We want the transverse strain of MnCoNi6 (P4/mmm) to be 1.1 %, within 0.1 %, and vary the strain along [001] under uniaxial stress to get there. The calculations use PET-OMat-S in UPET 0.3.1. The calculations are limited to -3, -1.5, +1.5 and +3 %, and no other settings are possible.

The first run, at +1.5 %, gives -0.5 %.

So far the result is too low. From physics we know that a crystal that is stretched in one direction usually shrinks across it. Following that, the next run is at -3 %, which gives 1.2 %.

This is within the tolerance, so the search stops here.